For LiBC (P6_3/mmc), the pressure is varied until the maximum zone-centre phonon frequency without LO shift comes within 3 cm⁻¹ of 1213 cm⁻¹. All runs use PBEsol in ABINIT. The choice of setting is limited to 0, 3, 6 and 12 GPa.

At 0 GPa, the first result is 1180 cm⁻¹. The search began at the end of the range. That first value was too low. So the remaining settings all lie on one side. Next comes 3 GPa, which gives 1198 cm⁻¹.

A straight line through the last two runs reaches the target at about 5.5 GPa. The nearest available setting is 6 GPa. It gives 1214 cm⁻¹. The search ends here, after three runs. The result is within the tolerance.